**Finding a crystal with a given maximum zone-centre phonon frequency without LO shift among crystals that contain titanium**

In this example we search among 10 crystals that contain titanium. The goal is a maximum zone-centre phonon frequency without LO shift of 562 cm⁻¹, within 10 cm⁻¹. We run PET-OMAD-S calculations in UPET 0.3.1, one candidate after another.

Before we start, let us look at what is known. Earlier calculations provide the mean nearest-neighbour distance of each candidate. The table lists them.

```
candidate,structure,mean nearest-neighbour distance (Å)
TiNbAl2,Heusler,2.755
TiNbSi3Ge,C2,2.559
ZrTiSn2S8,C2/m,2.483
CdTiO3,R-3,1.945
TiTaNb2,Pmmm,2.813
TiTaNbRu3,Amm2,2.664
Rb4TiSe4,P-43m,2.845
TiN,zinc blende,1.970
TiPt3Si4,Pm,2.456
TiSO,P2_13,2.112
```

Earlier work on crystals that contain titanium gives us a hint. If the mean nearest-neighbour distance is larger, the maximum zone-centre phonon frequency without LO shift is mostly lower. We follow this hint when choosing.

We start with Rb4TiSe4. The calculation gives 326 cm⁻¹. This result is too low. So we pick a crystal with a smaller mean nearest-neighbour distance. We choose TiSO, whose mean nearest-neighbour distance is 2.112 Å. It gives 556 cm⁻¹. This is the crystal we were looking for. The search stops here.